We ask at which biaxial strain in the (001) plane the in-plane stress of GaInSb2 (P-4m2) reaches −1.478 GPa within 0.100 GPa, and answer this with PBEsol calculations in VASP. We compute this quantity only at -2, -1, +1 and +2 %.

We start at −1 % and obtain −0.718 GPa.

So far the value is too high. The known trend that more stretching needs more tensile stress points toward −2 %, and the run there produces −1.483 GPa.

This result lies within the tolerance, and the search ends.